### Which of the films with (010) faces has the electron affinity we want?

Calculations with PBE0@PBE in GPAW are made one candidate at a time, to find which of 15 films with (010) faces has an electron affinity of 1.6 eV, within 0.1 eV. Before these calculations, the crystal structures had been relaxed with r2SCAN.

As a starting point, here is the band gap of each candidate from earlier calculations.

```
candidate       crystal structure    film  band gap (eV)
AlGaIn2P4(010)                 Cm   4.0 Å           3.35
BiSI(010)                    Pnma   8.4 Å           3.73
Sr3P4(010)                   Fdd2   8.6 Å           2.36
NaNO2(010)                   Imm2  10.8 Å           4.72
In2O3(010)                   Pbcn  11.0 Å           2.33
LaTaO4(010)                  P2/c  17.0 Å           6.71
Al4GaSb5(010)                Imm2  10.9 Å           1.82
AlIn2AsP2(010)                 Cm   6.2 Å           1.95
Al4As3P(010)                   Cm   6.0 Å           2.49
Al3As2P(010)                 Imm2  11.9 Å           2.42
Ge6TeSe5(010)                  Cm  11.9 Å           1.87
Li5AlO4(010)                 Pmmn  12.8 Å           5.39
HgP4(010)                  P2_1/c  10.4 Å           1.75
Zn2BeSeS2(010)               Imm2  16.7 Å           4.42
SnSiO4(010)                  Cmmm   9.7 Å           3.93
```

A useful pattern holds for films with (010) faces in earlier results: a larger band gap mostly comes with a smaller electron affinity.

The search starts with Al4GaSb5(010), which gives 3.6 eV.

Above the target, then. Next in line is Zn2BeSeS2(010), chosen for its larger band gap of 4.42 eV, and it gives 2.5 eV.

The last two points suggest, along a straight line, a band gap near 6.55 eV. Among those left, LaTaO4(010) is closest at 6.71 eV, and its result is 1.6 eV.

This is the crystal the search was looking for, found after three runs.